## Which of the point defects in crystals that contain indium has the wanted defect formation energy

Using PBE in VASP, candidates from 13 point defects in crystals that contain indium are calculated one after the other until one has a defect formation energy within 0.40 eV of 2.98 eV. Outward shifts of the neighbours for each candidate, from earlier calculations:

```
candidate    crystal structure                                      defect  mean outward shift of neighbours (Å)
AlInO3                     R32                Al vacancy, cell of 39 atoms                                  0.24
Al2InP3                   Pmm2   P vacancy (site 4 of 4), cell of 23 atoms                                 -0.13
AlInTe2                   R-3m         Al-on-Te antisite, cell of 28 atoms                                  0.08
Al3InSb2AsP               Pmm2         Al-on-In antisite, cell of 32 atoms                                 -0.14
AlGa6InN8                P-42m  Ga vacancy (site 1 of 3), cell of 31 atoms                                  0.24
AlIn3P4                  P-43m          Al-on-P antisite, cell of 32 atoms                                  0.09
GaIn3N4                   P3m1                Ga vacancy, cell of 31 atoms                                  0.33
In4SbAsP2                  R3m   P vacancy (site 2 of 2), cell of 31 atoms                                 -0.28
Sc4GaInN6                 C2/m  Sc vacancy (site 2 of 2), cell of 23 atoms                                  0.11
In3AsN2                 P6_3mc   N vacancy (site 2 of 2), cell of 35 atoms                                 -0.05
GaInO3                     R32         Ga-on-In antisite, cell of 40 atoms                                 -0.12
ScIn3O6                     R3  In vacancy (site 1 of 3), cell of 29 atoms                                  0.25
AlInSbP                    R3m         Al-on-Sb antisite, cell of 28 atoms                                 -0.06
```

Within point defects in crystals that contain indium, earlier results mostly pair a larger outward shift of the neighbours with a higher defect formation energy. The selection follows this.

1. First candidate: the N vacancy in In3AsN2, with a defect formation energy of 0.96 eV.
2. The result lies below the target, so the search moves to a larger outward shift of the neighbours. The Al-on-Te antisite in AlInTe2, at 0.08 Å, gives 1.69 eV.
3. The two most recent results, joined by a straight line, point to an outward shift of the neighbours of roughly 0.31 Å. The Ga vacancy in GaIn3N4, with 0.33 Å, is the nearest remaining candidate, and its calculation gave 6.00 eV.
4. A linear estimate from the last two results places the target near an outward shift of the neighbours of 0.15 Å. The closest remaining candidate is the Sc vacancy in Sc4GaInN6 (0.11 Å), which gives 8.96 eV.
5. The result for the Sc vacancy in Sc4GaInN6 moved away from the target, against the rule of thumb, so outward shift of the neighbours is not all that counts. The search goes on. With the value too high, the Al-on-P antisite in AlIn3P4 comes next for its smaller outward shift of the neighbours of 0.09 Å, and it gives 3.09 eV.

Close enough to 2.98 eV. This crystal is the one, found after five runs.